## Finding the pressure at which AlGa2In2P5 (R3m) has a desired lattice parameter a

This study addressed the pressure required for a lattice parameter a of 3.955 Å in AlGa2In2P5 (R3m), within 0.001 Å. The lattice parameter a was calculated with SCAN using VASP. Only the settings 0, 0.5, 1 and 1.5 GPa were available for the calculations.

The starting point was 0 GPa, with a result of 3.980 Å. It is known that pressure usually shortens the lattice parameters. As the current value was too high, 1 GPa was tried next and yielded 3.963 Å. A linear estimate from the last two runs placed the target near 1.47 GPa. The run at 1.5 GPa, the closest available setting, yielded 3.955 Å. The target was met at 1.5 GPa, with 3.955 Å, after three runs.